Among 11 crystals that contain scandium, the aim is one with a formation energy of −0.582 eV/atom, within 0.060 eV/atom. Candidates are calculated one after another with PET-OMat-S in UPET.

Earlier calculations already give the mean nearest-neighbour distance of every candidate. They are listed below.

<table>
<tr><th>candidate</th><th>structure</th><th>mean nearest-neighbour distance (Å)</th></tr>
<tr><td>LiScTa</td><td>P6_3/mmc</td><td>2.731</td></tr>
<tr><td>RbScCuN2</td><td>P-4m2</td><td>2.292</td></tr>
<tr><td>Sc3GaN4</td><td>Pm</td><td>2.079</td></tr>
<tr><td>ScAl</td><td>Fd-3m</td><td>2.943</td></tr>
<tr><td>YSc4Al2N7</td><td>Cm</td><td>2.111</td></tr>
<tr><td>ScInN2</td><td>P2/m</td><td>2.281</td></tr>
<tr><td>Sc2Al2GaN5</td><td>Imm2</td><td>1.958</td></tr>
<tr><td>ScTi3N4</td><td>Pm-3m</td><td>2.156</td></tr>
<tr><td>ScIn2N3</td><td>P3m1</td><td>2.147</td></tr>
<tr><td>ScMn2CuS4</td><td>P4/mmm</td><td>2.333</td></tr>
<tr><td>Sc2Al3InN6</td><td>P31m</td><td>1.958</td></tr>
</table>

In earlier results for crystals that contain scandium, the formation energy was mostly higher where the mean nearest-neighbour distance was larger. I took this as the guide for the search. First candidate: YSc4Al2N7, giving −1.623 eV/atom. The value is too low, so a larger mean nearest-neighbour distance is needed. LiScTa, at 2.731 Å, gives 0.374 eV/atom. The last two results give a linear estimate of about 2.434 Å for the mean nearest-neighbour distance. Among the remaining candidates, ScMn2CuS4 is nearest at 2.333 Å. It gives −0.548 eV/atom. This is the crystal in question. The search is finished after three runs.